### Adjusting biaxial strain in the (010) plane to reach a set density for GeSn3O8 (Pmmm)

The biaxial strain in the (010) plane is sought at which GeSn3O8 (Pmmm) has a density of 6.661 g/cm³ (tolerance 0.010 g/cm³). Runs are done with r2SCAN in VASP 6.6.1. The search is confined to -1, -0.5, 0, +0.5 and +1 %, since runs are possible at these settings only.

At 0 %, the first calculation yields 6.715 g/cm³. Status: the value is too high. It is known that stretching a crystal usually lowers its density. Setting +0.5 % lies on the side this indicates, and its result is 6.662 g/cm³. This agrees with the target within tolerance, which ends the search.